This study searches for the biaxial strain in the (0001) plane that brings the mean nearest-neighbour distance of AlGa5As6 (R3) to 2.4813 Å, to within 0.0010 Å, using GFN1-xTB calculations in tblite. Runs can be performed at 0, +1.2, +2.4 and +3.6 %, and at no settings in between.

Starting from +1.2 %, the first result is 2.4774 Å.

At this point the result is too low. It is known that stretching a crystal usually moves its atoms apart. This points the search toward +2.4 %, where the value is 2.4820 Å.

The result lies within the tolerance, and the search is complete after two runs.